This section follows a search through 11 chlorine-doped crystals for a substitution energy of 3.76 eV, with a tolerance of 0.20 eV, where each candidate was calculated in turn with PBEsol in the unnamed code.

The table below lists the distance to the site's neighbours of each candidate, as known from earlier calculations.

```json
[
  {"candidate": "GaInS2", "crystal structure": "Pmn2_1", "defect": "Cl-doped, cell of 32 atoms", "mean distance to neighbours (Å)": 2.686},
  {"candidate": "WN", "crystal structure": "WC type", "defect": "Cl-doped, cell of 36 atoms", "mean distance to neighbours (Å)": 2.353},
  {"candidate": "KNaTa2O6", "crystal structure": "P4/mmm", "defect": "Cl-doped, cell of 40 atoms", "mean distance to neighbours (Å)": 2.394},
  {"candidate": "Hf3CN2", "crystal structure": "Immm", "defect": "Cl-doped, cell of 30 atoms", "mean distance to neighbours (Å)": 2.502},
  {"candidate": "MgCu2SiSe4", "crystal structure": "Pmn2_1", "defect": "Cl-doped, cell of 32 atoms", "mean distance to neighbours (Å)": 2.536},
  {"candidate": "K2TaSbO6", "crystal structure": "Fm-3m", "defect": "Cl-doped, cell of 40 atoms", "mean distance to neighbours (Å)": 2.306},
  {"candidate": "Mg2InCuS4", "crystal structure": "I-42m", "defect": "Cl-doped, cell of 32 atoms", "mean distance to neighbours (Å)": 2.660},
  {"candidate": "TiNbS4", "crystal structure": "Cmmm", "defect": "Cl-doped, cell of 24 atoms", "mean distance to neighbours (Å)": 2.687},
  {"candidate": "Mg2Zn2BeS5", "crystal structure": "R3m", "defect": "Cl-doped, cell of 40 atoms", "mean distance to neighbours (Å)": 2.454},
  {"candidate": "GeSb2Se4", "crystal structure": "–", "defect": "Cl-doped, sheet, cell of 28 atoms", "mean distance to neighbours (Å)": 2.712},
  {"candidate": "Mg2ZnCdO4", "crystal structure": "P4/mmm", "defect": "Cl-doped, cell of 32 atoms", "mean distance to neighbours (Å)": 2.441}
]
```

Since earlier results for chlorine-doped crystals mostly pair a larger distance to the site's neighbours with a lower substitution energy, candidates were chosen with this in mind. Cl-doped Hf3CN2 is taken first, and its substitution energy comes to 3.01 eV. The value is too low, which points to a crystal with a smaller distance to the site's neighbours, and Cl-doped Mg2ZnCdO4, whose distance to the site's neighbours is 2.441 Å, yields 3.94 eV. After two runs, Cl-doped Mg2ZnCdO4 is found to meet the target of 3.76 eV, with 3.94 eV.